The aim is to find the biaxial strain in the (11-20) plane at which the density of Ba2ZrVS6 (P-3m1) reaches 4.28 g/cm³, to within 0.01 g/cm³. This is answered with PBE calculations in VASP 6.6.1. It should be borne in mind that the workflow permits runs at -1.5, -0.75, 0, +0.75 and +1.5 % alone.

Starting at 0 % yields 4.19 g/cm³. The value so far is too low. Since stretching a crystal usually lowers its density, the next setting lies on the side this indicates, and -1.5 % gives 4.28 g/cm³. With this the target of 4.28 g/cm³ is met to within tolerance, and no further runs are needed.